A density of states near the Fermi level of 0.76 states/eV per atom, within 0.03 states/eV per atom, is sought among 9 crystals that contain scandium. Candidates are calculated one after another with PBE in PySCF 2.15.1. Structure relaxation was done earlier, with PBEsol.

The table below gives the known mean atomic mass of every candidate.

| candidate | structure | mean atomic mass (u) |
|---|---|---|
| ScMn2Sb2 | P-3m1 | 79.7 |
| ScRuB | P-62m | 52.3 |
| ScN | rock salt | 29.5 |
| ScSb | rock salt | 83.4 |
| ScAs | rock salt | 59.9 |
| Sc2ZnSi | P4/mmm | 45.8 |
| Sc2SiGe | Amm2 | 47.7 |
| ErSc | WC type | 106.1 |
| ScP | rock salt | 38.0 |

In crystals that contain scandium, the mean atomic mass and the density of states near the Fermi level mostly rise together, as earlier results show. Those with a higher mean atomic mass thus tend to have a higher density of states near the Fermi level. This guided the search. The search begins with Sc2SiGe, which gives 0.50 states/eV per atom. This falls short of the target. ScRuB is chosen next, since its mean atomic mass of 52.3 u is higher. The result is 0.77 states/eV per atom. With 0.77 states/eV per atom, ScRuB meets the target. The search ends here.